Selecting a crystal by bulk modulus from a set of crystals that contain bismuth

Using PET-OMat-S calculations in UPET, one crystal at a time, we look among 12 crystals that contain bismuth for a bulk modulus of 104.9 GPa, within 4.0 GPa. Earlier calculations give the mean nearest-neighbour distance of each candidate, as listed in the table below.

```
candidate           mean nearest-neighbour distance (Å)
Sc2BiP (R-3m)                                      2.74
GaBi3Br3 (Pm-3m)                                   3.08
Ni2BiAs (P-6m2)                                    2.50
Sc2AlBiO6 (R3)                                     2.02
Li2BiSbO6 (P4/m)                                   2.09
CeMgBiSb (P4/nmm)                                  3.14
GaInBiSb (R3m)                                     2.81
Sr2MnBiO6 (Fm-3m)                                  2.17
ScFe2BiO6 (R3)                                     2.04
InNi6Bi (Pmm2)                                     2.56
ThBi3 (Cu3Au type)                                 3.52
La2BiSb (R-3m)                                     3.29
```

Earlier results for crystals that contain bismuth show that mean nearest-neighbour distance and bulk modulus mostly move in opposite directions, so that a larger mean nearest-neighbour distance tends to go with a smaller value of bulk modulus. We use this to guide the choice among the candidates.

Beginning with ThBi3, we find 59.0 GPa. Since the result is too low, we choose CeMgBiSb, whose mean nearest-neighbour distance of 3.14 Å is smaller. The calculation gives 47.8 GPa. With CeMgBiSb the value moved the wrong way, which shows that the mean nearest-neighbour distance is not the only thing that matters. We carry on. We are below the target and therefore move to a smaller mean nearest-neighbour distance. For Ni2BiAs, at 2.50 Å, we find 106.5 GPa. This is the crystal we were looking for, and it took three runs to find it.